Among 14 crystals of space group Cm, a crystal with a band gap of 1.80 eV within 0.10 eV is sought. The band gap is calculated for one candidate at a time, with HSE06@PBE in GPAW 26.7.0. The calculations were performed on structures relaxed in advance with PBEsol.

Each candidate is listed below with its known mean atomic mass.

\begin{tabular}{lr}
\hline
candidate & mean atomic mass (u) \\
\hline
Zn4CdO5 & 45.4 \\
In3AsP2 & 80.2 \\
Hg4Pb4SeS7 & 120.9 \\
Ga3InN4 & 47.5 \\
Cd4HgS5 & 81.1 \\
GeB12C2 & 15.1 \\
Al5GaPN5 & 25.5 \\
Mg5CdTe5Se & 79.2 \\
AlSbN2 & 44.2 \\
In2SiGeO7 & 40.2 \\
Cd3SeS2 & 80.1 \\
Al8AsP7 & 31.7 \\
Al6GaInAs2P6 & 42.6 \\
K3TaNb2O9 & 41.9 \\
\hline
\end{tabular}

Earlier results for crystals of space group Cm show that those with a higher mean atomic mass mostly have a smaller band gap. For crystals of space group Cm, this is used to guide the choice. The first candidate is Ga3InN4, with a calculated band gap of 2.17 eV. A higher mean atomic mass is sought because the last value is too high. The candidate Mg5CdTe5Se (79.2 u) is taken and gives 2.75 eV. The value obtained for Mg5CdTe5Se moved in the wrong direction, so the mean atomic mass alone does not decide the outcome. Further candidates are calculated. As the last value lies above the target, Hg4Pb4SeS7, with a higher mean atomic mass of 120.9 u, follows. It yields 1.69 eV. With the result too low, Cd4HgS5 is calculated next, as its mean atomic mass of 81.1 u is lower. The value obtained is 1.65 eV. The result for Cd4HgS5 moved away from the target, against the rule of thumb, so the mean atomic mass is not all that counts. The search is continued. As the last value lies below the target, Cd3SeS2, with a lower mean atomic mass of 80.1 u, follows. It yields 1.79 eV. This is the crystal that was looked for. The search is concluded after five runs.